A target Young's modulus among crystals with the half-Heusler structure

Which of 9 crystals with the half-Heusler structure has a Young's modulus of 242.9 GPa, within 7.0 GPa? The Young's modulus is calculated for one candidate at a time with PET-OMAD-S in UPET.

From earlier calculations, the mean nearest-neighbour distance of every candidate is already known:

| candidate | mean nearest-neighbour distance (Å) |
|---|---|
| ZrAlAu | 2.71 |
| LiCdP | 2.61 |
| TiNiGe | 2.42 |
| ZrNiSn | 2.63 |
| TiNiSi | 2.39 |
| NiSiGe | 2.39 |
| YZnPb | 2.88 |
| NbRhGe | 2.56 |
| LiMgSn | 2.76 |

To decide which candidate to try, we use what is known about crystals with the half-Heusler structure. Earlier results show that those with a larger mean nearest-neighbour distance mostly have a lower Young's modulus.

1. We start with ZrAlAu, which gives 152.8 GPa.
2. Too low. Following the rule of thumb, we pick NbRhGe, with a smaller mean nearest-neighbour distance of 2.56 Å. The result is 204.7 GPa.
3. From the last two results, a straight line points to a mean nearest-neighbour distance near 2.45 Å. TiNiGe is nearest among those left, with 2.42 Å, and gives 209.2 GPa.
4. This is too low, so the next candidate should have a smaller mean nearest-neighbour distance. We take TiNiSi, whose mean nearest-neighbour distance is 2.39 Å. It gives 239.0 GPa.

This matches the target of 242.9 GPa within the tolerance, so this crystal is the one we are looking for.